## Tuning CsPbCl3 (cubic perovskite) to a chosen energy above the undeformed crystal by varying the biaxial strain in the plane normal to [111]

This search asks which biaxial strain in the plane normal to [111] gives CsPbCl3 (cubic perovskite) an energy above the undeformed crystal of 2.0 meV/atom, within 0.2 meV/atom. The calculations are done with PBEsol in the unnamed plane-wave code. Runs can be done at -2.5, -2, -1.5, -1 and -0.5 %, but not at any setting in between or beyond.

At -2.5 %, the first result is 3.1 meV/atom.

So far the value is too high. Since the energy rises as the crystal is deformed further, the next setting to try is -2 %, which gives 2.0 meV/atom. This result is close enough, so no further runs are needed.